Out of 10 crystals that contain indium, we want the one with an effective electron mass of 0.17 mₑ, give or take 0.02 mₑ. Each candidate gets its own r2SCAN run in VASP.

The table below shows the minimum direct gap for each candidate. We have these from earlier calculations.

```
candidate      structure  minimum direct gap (eV)
NbInPt      half-Heusler                     0.71
GaIn2AsP2             Cc                     0.97
GaInSeS           Pmn2_1                     1.95
LiInCd2Se4         I-42m                     1.64
TaNbIn2O8             P2                     4.06
AlGaInAs3           Imm2                     0.96
AlGa2InSb4          Pmm2                     0.53
Ga2In2AsP3            Pm                     0.65
Ga2In2GeO8          C2/m                     2.20
TiInAu      half-Heusler                     0.95
```

Here is a useful trend. Among crystals that contain indium, when the minimum direct gap is larger, the effective electron mass is mostly larger too. Earlier results show this. We follow it. Start with AlGa2InSb4. It comes out at 0.03 mₑ. The value is too low, so we move to a larger minimum direct gap. We take TiInAu (0.95 eV) and get 0.67 mₑ. Put a straight line through the last two results. It puts the target at a minimum direct gap of about 0.62 eV. Of those left, Ga2In2AsP3 comes closest, at 0.65 eV. It gives 0.08 mₑ. The straight line through the last two results hits the target near 0.70 eV in minimum direct gap. Of the crystals left, NbInPt is nearest, with 0.71 eV. It comes out at 0.16 mₑ. This crystal fits. The search ends here.